For AlGaIn2P4 (R3m), we seek the pressure at which the density comes to 4.29 g/cm³ within 0.01 g/cm³, using LDA calculations in CP2K 2026.2. Calculations are available only at 0, 1, 2 and 3 GPa, so the answer must be chosen from these settings.

In the first run, at 0 GPa, the value obtained is 4.19 g/cm³. The value so far is too low. Since pressure raises the density, the next run uses 2 GPa, which gives 4.29 g/cm³. The result is within the tolerance, which ends the search after two runs.